Which of 14 crystals that contain cobalt has a mean nearest-neighbour distance of 1.96 Å, within 0.02 Å? We calculate the mean nearest-neighbour distance one candidate at a time with PET-OMat-S in UPET 0.3.1.

The mean atomic masses of all candidates are available beforehand and listed here:

| candidate | mean atomic mass (u) |
|---|---|
| Co3Pd2 (R-3m) | 77.9 |
| La2CoSiO6 (P4/mmm) | 46.1 |
| Co2NiPdAs2 (P-62m) | 72.1 |
| Ba2MnCoO6 (P-3m1) | 48.5 |
| CoGe (CsCl type) | 65.8 |
| Co3N (P6_322) | 47.7 |
| MnCoB2 (I-4m2) | 33.9 |
| CoAgSn2 (Pmn2_1) | 101.1 |
| Ti2CoAuP2 (Pmn2_1) | 68.9 |
| Fe2CoRh (Heusler) | 68.4 |
| CoCuSn2 (P-3m1) | 90.0 |
| Na2FeCoAs2 (P-4m2) | 51.8 |
| CoRu (Cmmm) | 80.0 |
| CoAgO2 (R-3m) | 49.7 |

Earlier results for crystals that contain cobalt point to a trend. A higher mean atomic mass mostly comes with a larger mean nearest-neighbour distance, so we pick candidates accordingly.

1. The first candidate is Fe2CoRh, with a mean nearest-neighbour distance of 2.54 Å.
2. The last value is too high. A lower mean atomic mass points to MnCoB2, at 33.9 u, which gives 1.96 Å.

This is the crystal we were looking for, so the search ends here.